Search over pressure for a chosen lattice parameter a of HfN (rock salt)

Calculations with MACE-MPA-0 in MACE are used to find the pressure at which HfN (rock salt) has a lattice parameter a of 4.4463 Å, within 0.0040 Å. The workflow accepts 0, 5, 10 and 20 GPa as settings and no others.

A first calculation at 0 GPa gives 4.5336 Å. The current value is too high. Since pressure usually shortens the lattice parameters, the next run uses 10 GPa, which gives 4.4851 Å. From the last two runs, a linear estimate places the target at about 18.0 GPa. At 20 GPa, the nearest setting available, the result is 4.4444 Å. This is within the tolerance of the target, and the search ends after three runs.

The table below lists all runs described above, in the order in which they were made.

| pressure (GPa) | a (Å) |
|---|---|
| 0 | 4.5336 |
| 10 | 4.4851 |
| 20 | 4.4444 |